For MnGa2Co (I4/mmm), the question is which strain along [001] under uniaxial stress gives a mean nearest-neighbour distance of 2.5357 Å within 0.0005 Å. Each run is a PBEsol calculation in GPAW. The entries for this crystal cover -2.25, -1.5, -0.75 and 0 % and no other settings.

Starting at -0.75 %, the run gives 2.5422 Å. The value so far is too high. Since stretching a crystal usually moves its atoms apart, the next run uses -1.5 %, which gives 2.5387 Å. The last two results, joined by a straight line, point to about -2.14 %. At -2.25 %, the nearest setting, the result is 2.5355 Å. The result lies within the tolerance, and the search stops here.